Calculations with SevenNet-l3i5+D3(BJ) in SevenNet are used to identify which of 12 crystals that contain germanium reaches an elastic constant C11 of 291 GPa, within 10 GPa. The candidates are treated one at a time. Previous calculations have established the mean nearest-neighbour distance of all the candidates, which are summarised in the table below.

| candidate | structure | mean nearest-neighbour distance (Å) |
|---|---|---|
| Hf2SiGeO8 | I-4 | 1.79 |
| Ti2SiGeO8 | I-4m2 | 1.74 |
| Cs2GeI3Cl3 | R3m | 2.80 |
| Mg2GeO4 | P-3m1 | 1.86 |
| CdAg2GeSe4 | I-42m | 2.49 |
| Zr2SiGeO8 | I-4m2 | 1.77 |
| HfGe5N8 | I-4 | 1.86 |
| HfGe5N8 | R-3m | 1.94 |
| ZnGeN2 | R3m | 1.88 |
| CdGeCl6 | R3 | 2.36 |
| SiGeS4 | P-4m2 | 2.20 |
| Cu2GeSnO6 | R3 | 1.96 |

Earlier results for crystals that contain germanium show that those with a larger mean nearest-neighbour distance mostly have a lower elastic constant C11, and this guides the choice among the candidates.

The first candidate is Hf2SiGeO8, whose elastic constant C11 comes out as 392 GPa. With the value above the target, Cu2GeSnO6 is chosen for its larger mean nearest-neighbour distance of 1.96 Å. Its result is 289 GPa. This is the crystal the search was meant to find, and it took two runs to reach it.